My goal was a density of 2.109 g/cm³ for NaHO (P2_1/m), within 0.006 g/cm³, by adjusting the biaxial strain in the (001) plane. I did the calculations in VASP at the PBEsol level. Any run I do has to be at one of -2, -1, 0, +1 and +2 %, as no other settings are possible.

I began with 0 %, which gave 2.137 g/cm³. The last result was too high, and since stretching a crystal usually lowers its density, +1 % was the sensible next setting. That run gave 2.108 g/cm³. That falls within the tolerance, so I did not need further runs. It took two runs in all.